Which of 14 crystals that contain tin reaches a band gap of 1.620 eV, within 0.100 eV? r2SCAN+D3(BJ)-ATM calculations in the unnamed plane-wave code test one candidate at a time.

The volume per atom of every candidate is known from earlier calculations and listed below.

```
candidate,volume per atom (Å³)
HfSn2Se3S3 (P3m1),24.586
SiGeSn2O8 (I-4m2),10.936
K2La2ZrSn3O12 (I4mm),13.480
Si2GeSnO8 (Pm),9.135
Cu3Au4PdSn4 (C2/m),18.082
ZrHf2Si4SnO16 (Immm),10.063
ZrHfSn2S8 (Pm),23.151
SnS2 (P4_2/nmc),26.066
Li13Sn5 (P-3m1),17.462
Si5SnC6 (P3m1),11.151
Si2GeSnC2 (P3m1),15.358
MgZnSnO4 (Imma),11.312
HfZn2SnO6 (R3),11.400
Sr2SnO4 (Cmce),14.752
```

Since a larger volume per atom has mostly meant a smaller band gap for crystals that contain tin in earlier results, the next candidate is picked by its volume per atom. Starting with Cu3Au4PdSn4, the calculated band gap is 0.000 eV. To go up, the next choice is MgZnSnO4, whose volume per atom of 11.312 Å³ is smaller. It gives 1.595 eV. With this result the search has found its crystal, after two runs.